Among 13 crystals of space group I-4, a crystal with a band gap of 2.55 eV, within 0.07 eV, is sought. Calculations with WC in FLEUR MaX-R8.1 are carried out for one candidate after another. Prior to these calculations, all structures were relaxed with HSE06.

The mean atomic mass of each candidate is already known and is listed below.

<table>
<tr><th>candidate</th><th>mean atomic mass (u)</th></tr>
<tr><td>Al2AgAuS4</td><td>61</td></tr>
<tr><td>LiAl2AgTe4</td><td>85</td></tr>
<tr><td>MgBeGe2P4</td><td>38</td></tr>
<tr><td>GaInCu2S4</td><td>55</td></tr>
<tr><td>AlAg2BSe4</td><td>71</td></tr>
<tr><td>MgCuAgSiSe4</td><td>67</td></tr>
<tr><td>AlAu2BSe4</td><td>93</td></tr>
<tr><td>LiAl2AgSe4</td><td>61</td></tr>
<tr><td>Ga4SiGeS2</td><td>55</td></tr>
<tr><td>ZnCuAgSiSe4</td><td>73</td></tr>
<tr><td>LiAl2AgS4</td><td>37</td></tr>
<tr><td>Sc2CuAgS4</td><td>49</td></tr>
<tr><td>CuAgHgSiSe4</td><td>89</td></tr>
</table>

The choice was guided by earlier results for crystals of space group I-4, in which the band gap is mostly smaller where the mean atomic mass is higher.

First, LiAl2AgTe4 is calculated, giving a band gap of 1.76 eV.

The last value lies below the target. Moving to a lower mean atomic mass, MgCuAgSiSe4 (67 u) is calculated, and 0.63 eV is obtained.

The result for MgCuAgSiSe4 does not follow the rule of thumb and lies further from the target. Other factors besides the mean atomic mass evidently play a part. The search continues. A crystal with a lower mean atomic mass is required, as the last value is too low. MgBeGe2P4, whose mean atomic mass is 38 u, yields 1.11 eV.

Since the value is too low, a candidate with a lower mean atomic mass is chosen. LiAl2AgS4 (37 u) gives 2.57 eV.

The target 2.55 eV is thereby met, so this crystal was taken as the one looked for.